# Which of the films that contain mercury has the ionisation energy we want?

Which of these 10 films that contain mercury has an ionisation energy of 5.032 eV, within 0.030 eV? We calculate the ionisation energy for one candidate at a time, using PBEsol in Quantum ESPRESSO 7.5.

Before we start, it helps to look at the band gap of each candidate. These values come from earlier calculations:

```
candidate        crystal structure                     film  band gap (eV)
Hg2SeS(010)                     Cm                    4.3 Å          1.419
Hg2P3Cl(001)                  C2/c                    3.7 Å          1.897
CdHg2Te3(010)                 Imm2                   20.7 Å          0.308
ZnHgSeS(11-20)                P3m1                    4.0 Å          1.862
MgHgTeSe(11-20)                R3m                    8.9 Å          1.248
Mg3Zn2HgO6(100)                 C2                    4.9 Å          1.444
Cd3HgTe4(010)                   Cm                    9.2 Å          1.359
MgHgO2(11-20)                 P3m1                    8.4 Å          0.945
HgGeSb2(11-20)                 R3m                    4.5 Å          0.429
ZnHgSe2(100)                     –  11 Å, Se at the surface          0.831
```

Earlier results for films that contain mercury show that those with a larger band gap mostly have a higher ionisation energy. We use this to guide our choice. Our first candidate, Mg3Zn2HgO6(100), gives 5.769 eV. Too high. So we look for a smaller band gap and choose HgGeSb2(11-20), at 0.429 eV. Its result is 4.839 eV. Too low. So we look for a larger band gap and choose ZnHgSe2(100), at 0.831 eV. Its result is 5.475 eV. This search ends without finding the crystal we wanted. According to the results so far and the rule we used to choose candidates, its band gap should lie between 0.429 eV and 0.831 eV. None of the untried candidates has a band gap in that range. Over all three runs, the closest result was the one for HgGeSb2(11-20), at 4.839 eV.